The question is which of 10 crystals that contain aluminium has a band gap of 2.222 eV, within 0.090 eV. Candidates were calculated one after another with PBE using CP2K 2026.2. The formation energy of each candidate, as known from earlier calculations, is listed in the following table.

```
candidate   structure  formation energy (eV/atom)
Sc3AlGa2N6       C2/m                     −1.1167
Al6PN5           P3m1                     −1.1324
Al2GaSb2As      I-4m2                     −0.2432
ScZn2Al3O8         Cm                     −2.5960
ScAlInN3         C2/m                     −0.8147
AlSb         wurtzite                     −0.1603
AlIn4As2N3        R3m                      0.0444
YAl2InO6          R32                     −2.7002
Al2Ga2BP5         R3m                     −0.3401
Mn5Al2Ga3        C2/m                     −0.2203
```

Among crystals that contain aluminium, a higher formation energy has been found in earlier results to go mostly with a smaller band gap, and the choice of candidates was guided accordingly. The first candidate is Al6PN5, whose band gap was calculated as 0.000 eV. Too low a result led to the choice of a crystal with a lower formation energy, namely YAl2InO6 (−2.7002 eV/atom), which yielded 2.174 eV. The result matches the target of 2.222 eV, and the search among the crystals was ended.